Finding, among crystals of two elements, a crystal that meets a required band gap

The question here is which of 15 crystals of two elements has a band gap of 2.1 eV, within 0.2 eV. The band gap is calculated with PBEsol+D3 in GPAW 26.7.0, for one candidate at a time. It should be said that the structures were not relaxed in these calculations but had been relaxed beforehand with PBEsol. The candidates are listed below together with their mean atomic mass, which is known already.

\begin{tabular}{lr}
\hline
candidate & mean atomic mass (u) \\
\hline
Cu3Sn (P-6m2) & 77 \\
ZnP2 (P4\_32\_12) & 42 \\
Cu3Ge (P-6m2) & 66 \\
SiC (wurtzite) & 20 \\
GeO2 (P3\_121) & 35 \\
BeTe (zinc blende) & 68 \\
CdSe (rock salt) & 96 \\
Al2Cu (antifluorite) & 39 \\
CO2 (Ima2) & 15 \\
Se2C (Ima2) & 57 \\
Ga2Au (antifluorite) & 112 \\
InS (Pnnm) & 73 \\
Li3Cd (Fm-3m) & 33 \\
TlBi (R-3m) & 207 \\
SiO2 (P6\_222) & 20 \\
\hline
\end{tabular}

Earlier results for crystals of two elements show that those with a higher mean atomic mass mostly have a smaller band gap. This guides the choice among the candidates.

A first calculation, for Al2Cu, gives 0.0 eV.

This is too low, so a crystal with a lower mean atomic mass comes next: CO2, whose mean atomic mass is 15 u. It gives 7.1 eV.

A straight line through the last two results puts the target at a mean atomic mass of about 32 u. Of the candidates left, Li3Cd comes nearest, with 33 u, and it gives 0.0 eV.

As the last result is too low, we move to SiC, whose mean atomic mass is lower at 20 u, and obtain 2.2 eV.

With this value inside the tolerance, the crystal in question has been found.